The goal is to find the biaxial strain in the (100) plane at which the mean nearest-neighbour distance of Ni3PdSi3Ge (Pm) comes to 2.3439 Å, give or take 0.0009 Å. The tool for this is PET-OMat-S, run in UPET. The calculations could be run only at -2.25, -1.5, -0.75 and 0 %.

The search begins at -2.25 %, which gives 2.3271 Å.

So far the value is too low. Physics tells us that stretching a crystal usually moves its atoms apart. That points the search toward -1.5 %. The run there gives 2.3327 Å.

A linear estimate from the last two runs puts the target near 0.00 %. We run at 0 %, the nearest setting. The result is 2.3442 Å.

That is within the tolerance, so the search ends here.